Matching a wanted density within a set of crystals of space group P1 that contain hydrogen

Which of 12 crystals of space group P1 that contain hydrogen has a density of 3.19 g/cm³, within 0.20 g/cm³? The density is calculated for one candidate at a time, with PBE in VASP.

The candidates and their known mean atomic masses are listed below.

\begin{tabular}{lr}
\hline
candidate & mean atomic mass (u) \\
\hline
ZnH2I4 & 82.1 \\
AlH4 & 6.2 \\
BeH2 & 3.7 \\
Be16H & 8.5 \\
OsH2 & 64.1 \\
Be2H3 & 4.2 \\
CuH3 & 16.6 \\
ScHBr2 & 51.4 \\
SnH2 & 40.2 \\
TiH4 & 10.4 \\
CoH3 & 15.5 \\
RbH2 & 29.2 \\
\hline
\end{tabular}

Earlier results for crystals of space group P1 that contain hydrogen show a trend. Those with a higher mean atomic mass mostly have a higher density. We use this to guide the choice.

1. The first candidate is OsH2. Its density comes out at 9.85 g/cm³.
2. The value exceeds the target. BeH2, whose mean atomic mass is lower at 3.7 u, is calculated next. It gives 0.71 g/cm³.
3. A straight line through the last two points suggests a mean atomic mass of about 20.1 u. The candidate left that comes nearest is CuH3, with 16.6 u. It gives 3.31 g/cm³.

This crystal is the one we looked for. The search ends here.